I looked for the biaxial strain in the (100) plane at which CuAgHgI4 (P222) has a density of 5.627 g/cm³, within 0.006 g/cm³. The runs used GFN1-xTB in tblite 0.8.0. The calculations can only be done at 0, +0.8, +1.6 and +2.4 %, so those are the values to pick from.

First I tried 0 %. The result was 5.748 g/cm³. We are too high at this point. It is known that stretching a crystal usually lowers its density. That points to +1.6 %, which gives 5.667 g/cm³. A linear estimate from the last two runs puts the target near +2.39 %. I used +2.4 %, the closest setting available. The result was 5.627 g/cm³. This lies within the tolerance of the target. The search took three runs.